The question here is what pressure brings the minimum direct gap of SiO2 (rutile) to 5.42 eV, to within 0.02 eV. Calculations with PBEsol in GPAW answer it. For this check, the available settings are 0, 2.5, 5 and 7.5 GPa, so the answer has to come from one of those.

At 0 GPa the result is 5.17 eV. First run: an extreme setting, and the value is too low. There is nothing further out in that direction, so the search moves the other way. 5 GPa gives 5.42 eV. This one is inside the tolerance, and the search ends with two runs.